For InP (zinc blende), the task is to find the biaxial strain in the (001) plane at which the mean nearest-neighbour distance comes to 2.589 Å, give or take 0.001 Å. The runs were done with PBE in VASP. One thing to be aware of is that the setting cannot be varied freely. Runs are possible at -1, -0.5, 0, +0.5 and +1 % and at no other values.

A first run at 0 % gives 2.580 Å. The current result is too low, and stretching a crystal usually moves its atoms apart. Putting those two together, the next setting to try was +1 %. It gave 2.588 Å. Since this is within the tolerance, the search is finished, with two runs in total.